This search aimed to find the share of Ga replaced by In that brings the transverse speed of sound of Ga3AsP2 (Cc) to 2.559 km/s, within 0.020 km/s. All runs used PBEsol in the unnamed plane-wave code. The possible settings were 33.3, 66.7, 83.3 and 100 %, and runs were restricted to these.

The first run, at 66.7 %, gave 2.674 km/s.

Because the value was too high and one run gave no direction, we made a second run at 100 %. It came out at 2.446 km/s.

The last two runs, joined by a straight line, pointed to about 83 %. The next run was at 83.3 %, the nearest available setting, and gave 2.550 km/s.

The search ended at 83.3 %, where the value of 2.550 km/s met the target.

The following table lists the runs in the order in which they were done.

```
share replaced (%),transverse speed of sound (km/s)
66.7,2.674
100,2.446
83.3,2.550
```